**Setting the mean nearest-neighbour distance of Mg6ZnO7 (R-3m) by biaxial strain in the (11-20) plane**

Objective: find the biaxial strain in the (11-20) plane at which the mean nearest-neighbour distance of Mg6ZnO7 (R-3m) reaches 2.1154 Å, within 0.0007 Å. Method: rigid-ion Morse calculations in LAMMPS. The accessible settings are limited to -0.5, 0, +0.5 and +1 %.

The first run, at 0 %, gives 2.1134 Å.
The current value is too low. Since stretching a crystal usually moves its atoms apart, the next run uses +1 %. It gives 2.1172 Å.
By a linear estimate, the target lies at about +0.53 %. Running at the nearest available setting, +0.5 %, gives 2.1152 Å.
The target of 2.1154 Å is met within tolerance, and the search stops here.